I wanted to find the pressure at which GaInN2 (P4/mmm) has a lattice parameter c of 4.3983 Å (tolerance 0.0060 Å), so I ran Quantum ESPRESSO with PBEsol at several settings. Runs are possible only at 0, 5, 10 and 20 GPa.

The first calculation was at 0 GPa. It came out at 4.4614 Å.

The value so far was too high. Since pressure usually shortens the lattice parameters, I knew which side to go to, and the next run at 10 GPa gave 4.3947 Å.

This is close enough to 4.3983 Å, and the search ended with that run.